We search for the biaxial strain in the (0001) plane that brings the Fermi velocity of WN (wurtzite) to 3.912 ×10⁵ m/s, allowing 0.030 ×10⁵ m/s, using LDA in SIESTA. The crystal structures had been relaxed with PBEsol before these calculations. We can run the calculation at 0, +1.5, +3 and +4.5 %, but not at any other setting.

Starting from +3 %, the calculation returns 3.711 ×10⁵ m/s. The first value is too low, and one point gives no direction. The run at 0 % returns 4.032 ×10⁵ m/s. A linear estimate from the last two runs puts the target near +1.1 %. We run at +1.5 %, the closest available setting, and obtain 3.899 ×10⁵ m/s. This is within the tolerance, so the search stops here.